The question addressed here is at which pressure the minimum direct gap of AlBN2 (P-6m2) reaches 4.247 eV, within 0.020 eV, and it is answered by PBEsol0 calculations in PySCF 2.15.1. Structural relaxation had been performed earlier with PBE+D3(BJ), and the resulting crystal structures were used as they were. Calculations are available only at 0, 1, 2 and 4 GPa, so the answer can be given only in terms of these settings.

At 2 GPa, the initial run produces 4.052 eV. This is too low, and a single run does not show in which direction the setting should move, so a second run is made at 1 GPa, giving 4.144 eV.

A straight line through the last two runs reaches the target at about −0.1 GPa. The nearest available setting is 0 GPa, which gives 4.261 eV. Since this agrees with the target of 4.247 eV within the tolerance, no further runs are needed.